Selection of a crystal by maximum zone-centre phonon frequency without LO shift from crystals of two elements

The question is which of 11 crystals of two elements has a maximum zone-centre phonon frequency without LO shift of 180.87 cm⁻¹, within 10.00 cm⁻¹. The maximum zone-centre phonon frequency without LO shift is calculated with vdW-DF-cx in SIESTA 5.4.2, one candidate at a time.

The mean nearest-neighbour distance of each candidate is known from earlier calculations and is listed in the following table.

```
candidate	structure	mean nearest-neighbour distance (Å)
Ni3Pt	Cu3Au type	2.55
LuMg	CsCl type	3.19
In2Ge	antifluorite	2.97
GeO2	rutile	1.91
GaN	zinc blende	1.96
Mg2Ge	antifluorite	2.78
In2Si	antifluorite	2.91
AgF	CsCl type	2.56
NbC	rock salt	2.23
CoN2	CdI2 type	1.89
Hf2Ni	I4/mcm	2.67
```

Earlier results for crystals of two elements show that those with a larger mean nearest-neighbour distance mostly have a lower maximum zone-centre phonon frequency without LO shift, and this trend guided the choice.

Starting with Ni3Pt, the calculation gives a maximum zone-centre phonon frequency without LO shift of 289.10 cm⁻¹.

The result lies above the target, and the search moves to a larger mean nearest-neighbour distance. For Mg2Ge (2.78 Å) the calculation yields 264.83 cm⁻¹.

Too high a value calls for a larger mean nearest-neighbour distance, so In2Ge, with 2.97 Å, follows and gives 104.49 cm⁻¹.

A linear estimate from the two latest results places the target near a mean nearest-neighbour distance of 2.88 Å. The nearest remaining crystal is In2Si (2.91 Å), which yields 184.62 cm⁻¹.

This crystal is therefore the one that was sought, and the search ended there.